Target: band gap = 0.51 eV ± 0.06 eV. Candidates: 16 sheets that contain selenium. Method: rev-vdW-DF2 in Quantum ESPRESSO, one candidate per run. Earlier calculations give the following values of mean nearest-neighbour distance for the candidates.

| candidate | form | mean nearest-neighbour distance (Å) |
|---|---|---|
| Mo2Se3S | 2 layers | 2.4720 |
| PtSe2 | single layer | 2.5209 |
| In2SeS | single layer | 2.6037 |
| Zr3Te2Se4 | single layer | 2.7397 |
| Ge2Sb4Te7Se | single layer | 2.9350 |
| ZrSeS | 4 layers | 2.6071 |
| Mo4Se5S3 | single layer | 2.4586 |
| HfSeS | parallel, Se over Hf | 2.5884 |
| ZnSnSeS | single layer | 2.4926 |
| HfTiTe2Se2 | single layer | 2.6579 |
| SnPbTeSe2 | 2 layers | 2.8553 |
| Pd2TeSe3 | single layer | 2.4750 |
| CdPSe3 | single layer | 2.3399 |
| ZrSe2 | 3 layers | 2.6951 |
| HfTeSe | 3 layers | 2.7408 |
| TiSe2 | 2 layers | 2.5530 |

In earlier results for sheets that contain selenium, the band gap mostly falls as the mean nearest-neighbour distance rises: a larger mean nearest-neighbour distance goes with a smaller band gap. The candidates are chosen accordingly. Calculation begins with In2SeS, which gives 1.58 eV. Since the value lies above the target, SnPbTeSe2 is chosen for its larger mean nearest-neighbour distance of 2.8553 Å. It yields 0.00 eV. A straight line through the last two results puts the target at a mean nearest-neighbour distance of about 2.7741 Å. Of the crystals left, HfTeSe comes nearest, with 2.7408 Å, and gives 0.00 eV. Since the value lies below the target, ZrSeS is chosen for its smaller mean nearest-neighbour distance of 2.6071 Å. It yields 0.55 eV. The tolerance is met, and this crystal is the one looked for. The search took four runs.